This search finds the pressure for which Ta2NbVO10 (Amm2) reaches a lattice parameter c of 8.7930 Å, with a tolerance of 0.0300 Å. Runs use PBE in VASP 6.6.1. Permitted settings for the runs are 0, 5, 10, 15 and 20 GPa. Intermediate values are not available.

At 0 GPa, the result is 9.3302 Å.

The value is too high. Since pressure usually shortens the lattice parameters, the next run uses 10 GPa, which gives 8.9355 Å.

From a straight line through the last two points, the target lies near 13.6 GPa. At 15 GPa, the nearest setting, the result is 8.7863 Å.

This is close enough to 8.7930 Å. The search is complete.